The task is to find a crystal among 8 crystals that contain antimony whose effective electron mass is 1.3 mₑ. A deviation of 0.1 mₑ is allowed. We calculate one candidate after another with LDA in VASP 6.6.1. Structure relaxation was done separately, with PBE+D3(BJ).

Earlier calculations give the band gap of every candidate. These values are listed below.

| candidate | band gap (eV) |
|---|---|
| Sb2Te3 (Pnma) | 0.30 |
| SbI3Cl3F5 (P1) | 1.28 |
| SbI3F8 (P-1) | 1.36 |
| ScSb3Te4Se2 (Pm) | 0.40 |
| SbI3Cl7F (P1) | 1.06 |
| BiSbS2I2 (Pmc2_1) | 1.46 |
| Sb4Se3SI4 (Pm) | 1.19 |
| BiSb3Te3S3 (Cm) | 0.35 |

Earlier data on crystals that contain antimony help here. In these, the effective electron mass is mostly larger where the band gap is larger. This tells us which candidate to try.

First comes SbI3Cl7F. The calculated effective electron mass is 1.8 mₑ.

Too high. We move to a smaller band gap and choose BiSb3Te3S3 (0.35 eV). The result is 0.2 mₑ.

This is too low. So we pick a crystal with a larger band gap: ScSb3Te4Se2, with 0.40 eV. It gives 0.3 mₑ.

Look at the range of band gap that the search points to. It runs from 0.40 eV to 1.06 eV. This range follows from the results so far and from the rule that guided the search. None of the remaining candidates lies in it. Of all crystals tried in the three runs, SbI3Cl7F came nearest, at 1.8 mₑ. So the search ends without finding the wanted crystal.